We're searching for the biaxial strain in the (0001) plane that gives Ba3BPO3 (P6_3/mmc) a volume per atom of 22.525 Å³, plus or minus 0.050 Å³, by running r2SCAN in the unnamed code at several settings. The set of possible runs is limited to -1, 0, +1 and +2 %.

Our first setting is 0 %, and it gives 22.415 Å³. The current value is too low. It is known that stretching a crystal usually gives it more volume. Following that, the next setting is +2 %, with a result of 22.938 Å³. The target lies between the results at 0 % and +2 %, so we try +1 %, which sits between them. It gives 22.671 Å³. The search stops with no setting found. The two neighbours 0 % and +1 % bracket the target, 22.525 Å³, but both results are outside the tolerance. We report 0 % as the closest, at 22.415 Å³, and note that a straight line between the two results reaches the target at about +0.4 %.